## Screening crystals that contain mercury by formation energy

There are 10 candidates, all crystals that contain mercury. The goal is a formation energy of −0.170 eV/atom, with a tolerance of 0.020 eV/atom. Calculations use PBEsol in VASP, one crystal at a time. The table below gives the known mean atomic mass of each candidate.

```
candidate    structure  mean atomic mass (u)
SrHgO2            Pnma                    80
MgHg2PbTe4         R3m                   143
Tl2HgSiTe4       I-42m                   143
Mg2Zn2HgSe5      I-4m2                    77
Cu2HgSnS4          I-4                    72
HgPbSe2           P3m1                   141
La2Au4HgGe        R-3m                   167
CdHg4S5            R3m                   108
ZnHg4Te5           R3m                   151
HgPb3Te4           R3m                   167
```

Earlier results cover crystals that contain mercury. In these, the formation energy is mostly higher where the mean atomic mass is higher. The search uses this as a guide.

1. The search starts with MgHg2PbTe4. The result is −0.280 eV/atom.
2. The result falls short of the target. So the search moves to a higher mean atomic mass, picking ZnHg4Te5 (151 u). The result is −0.182 eV/atom.

This crystal meets the target of −0.170 eV/atom. The search stops.